The aim here is to find, among 12 crystals that contain indium, one with a minimum direct gap of 1.05 eV to within 0.04 eV. Each candidate is calculated in turn using PBE+D3 in Quantum ESPRESSO.

Earlier calculations give the volume per atom of each candidate, as listed below.

```
candidate    structure  volume per atom (Å³)
InP        zinc blende                  26.0
In2CdO4         spinel                  14.2
AlGaInP3          P3m1                  22.2
InBN2            P-4m2                  10.0
GaInS2             R3m                  24.1
In4Se3S           P3m1                  29.0
GaInSe2            R3m                  27.3
AlInP2            P3m1                  23.1
InTe          P6_3/mmc                  36.4
GaIn2P3           Imm2                  23.9
MgIn2O4         spinel                  13.0
ZnIn2O4         spinel                  12.9
```

For crystals that contain indium, a larger volume per atom has mostly gone along with a smaller minimum direct gap in earlier results. That trend guides which candidate to try.

We begin with GaIn2P3, whose minimum direct gap comes out as 0.78 eV. Too low, so a smaller volume per atom is called for. The next choice is AlGaInP3, at 22.2 Å³, and it yields 1.07 eV. This crystal fits the target of 1.05 eV, which ends the search.